**A crystal with the wanted volume per atom among crystals of space group R-3m that contain fluorine**

You want to know which of 16 crystals of space group R-3m that contain fluorine comes to a volume per atom of 16.5 Å³, give or take 0.2 Å³. I work through them one at a time with PBE+U in VASP.

The table below lists the mean atomic mass of each candidate, which is already known.

```
candidate	mean atomic mass (u)
Rb4MnCd3F12	48.1
K2ZrNi3F12	31.9
Rb2Ni3SnF12	38.5
FeCu5F8	37.5
Cs2Cr3AgF12	42.1
Rb2LiV3F12	31.0
Rb2Ni3GeF12	36.0
Cs2Ni3SnF12	43.8
Cs4MgFe3F12	47.6
MnCu5F8	37.5
Na5CrF8	22.8
Cs2LiMn3F12	37.0
Cs2HfCo3F12	47.2
K4MnNi3F12	30.8
Cs4Mn3HgF12	56.3
Cs2CoAuF6	63.6
```

Earlier results for crystals of space group R-3m that contain fluorine show that those with a higher mean atomic mass mostly have a larger volume per atom, and I use that to guide the choice.

For Rb2LiV3F12, the first candidate, the volume per atom comes out at 16.1 Å³.

The value is too low. Next is Rb2Ni3GeF12, with a higher mean atomic mass of 36.0 u, and it gives 15.5 Å³.

The value for Rb2Ni3GeF12 moves away from the target, which shows that the mean atomic mass is not the whole story. Since the result lies below the target, I pick Cs2Cr3AgF12, whose mean atomic mass is higher at 42.1 u. It gives 17.2 Å³.

Going by a straight line through the last two results, the target lies near a mean atomic mass of 39.6 u. The closest remaining candidate is Rb2Ni3SnF12, at 38.5 u, which gives 16.5 Å³.

It falls within the tolerance, so this crystal is the one, found after four runs.